Runs in SIESTA with PBEsol are used to find the strain along [001] under uniaxial stress at which the band gap of Zr3HfO8 (P-4m2) comes to 3.717 eV, to within 0.010 eV. Runs are possible only at -2.4, -1.6, -0.8 and 0 %.

First run at −1.6 %: the result is 3.811 eV. Too high. The direction is not yet known, so a second run is made at 0 %. It gives 3.980 eV.

The last two runs, joined by a straight line, point to about −2.49 %. The run is made at −2.4 %, the nearest setting, and gives 3.711 eV. That is within the tolerance, so the search ends here.